Screening crystals that contain calcium for a target density

Target: a density of 3.135 g/cm³, within 0.200 g/cm³, among 15 crystals that contain calcium. Each candidate is calculated separately with PBE in GPAW. The mean atomic mass is already known for each candidate:

| candidate | mean atomic mass (u) |
|---|---|
| CaPbSe2 (P4/mmm) | 101 |
| CaMg3F8 (Pm-3m) | 22 |
| CaMgF4 (Cmcm) | 23 |
| BaCaSn2O6 (Fm-3m) | 51 |
| Ca5Ge3H (I4/mcm) | 47 |
| CaS (rock salt) | 36 |
| CaTiTeO2 (P4/mmm) | 50 |
| Ca2ZnN2 (I4/mmm) | 35 |
| Ca3Pb (Cu3Au type) | 82 |
| CaMg4Sc (P-6m2) | 30 |
| CaIn2AsP (P6_3mc) | 75 |
| Ca2Si (antifluorite) | 36 |
| CaMg2BiAs (P3m1) | 75 |
| CaZn2As2 (P-3m1) | 64 |
| CaMgTe4 (P2_1/c) | 96 |

Among crystals that contain calcium, a higher mean atomic mass has mostly gone with a higher density in earlier results, so the search uses that as a guide.

1. The first run is for CaIn2AsP: 4.736 g/cm³.
2. That's too high, so next is a crystal with a lower mean atomic mass: Ca5Ge3H, at 47 u. It gives 3.179 g/cm³.

That matches the target of 3.135 g/cm³, and the search is done after two runs.